The candidates are 13 crystals of space group P4/mmm. The goal is a density of 6.381 g/cm³, within 0.400 g/cm³. We calculate the density of one candidate after another, with r2SCAN in GPAW 26.7.0.

Each candidate's mean atomic mass is known in advance. It is given below.

```
candidate  mean atomic mass (u)
CaCuO2                     33.9
AlCuPt2                   120.2
Al2Rh                      52.3
GaCuSe2                    72.8
TiVC2                      30.7
CoNiSi4                    38.3
BaPd2Bi2                  153.6
NbRh                       97.9
InH2F                      34.0
TaNbRu6                   110.0
SrMgSe2                    67.5
TaBrO2                     73.2
CaTiSO2                    30.4
```

For crystals of space group P4/mmm, those with a higher mean atomic mass mostly have a higher density. This guides the choice.

The first candidate is NbRh. Its density comes out as 10.332 g/cm³.

That is too high. So a crystal with a lower mean atomic mass is next: Al2Rh, with 52.3 u. It gives 5.162 g/cm³.

A linear estimate from the last two results gives a mean atomic mass of about 63.1 u. The closest remaining candidate is SrMgSe2 (67.5 u). Its result is 4.243 g/cm³.

SrMgSe2 went the wrong way, against the rule of thumb. The mean atomic mass alone does not decide the result. We continue. Since the value is too low, a candidate with a higher mean atomic mass is chosen, namely TaBrO2 (73.2 u). The calculation gives 6.197 g/cm³.

This crystal fits. The search stops here.